Using VASP with LDA, I looked for the biaxial strain in its plane at which the maximum zone-centre phonon frequency without LO shift of TaS2 (single layer) came to 362.21 cm⁻¹, allowing a deviation of 0.90 cm⁻¹. Runs were possible at 0, +0.8, +1.6 and +3.2 % and at no other settings.

At 0 %, the first result was 380.17 cm⁻¹. The result from the first run, made at an end setting, was too high. Because no setting existed past that end, the search could only continue in one direction, and +1.6 % gave 370.41 cm⁻¹. A linear estimate from the previous two points gave about +2.94 %. I ran the nearest available setting, +3.2 %, which gave 362.25 cm⁻¹. The result was within the tolerance, which ended the search after three runs.